For AlInAsP (Pmm2), we search for the biaxial strain in the (001) plane that gives a strain normal to the plane of -0.9 % within 0.2 %, using PW91 in GPAW. A run is possible at -1.5, -0.75, +0.75 and +1.5 %, and at no setting in between or beyond.

The first run, at +1.5 %, gives -1.6 %. Because the value is too low and a crystal that is stretched in a plane usually gets thinner across it, the search chooses +0.75 % next. That run returns -0.8 %. The result is close enough to the target, and no further run is needed. Interpolating the results, we estimate that exactly -0.9 % occurs at about +0.844 %.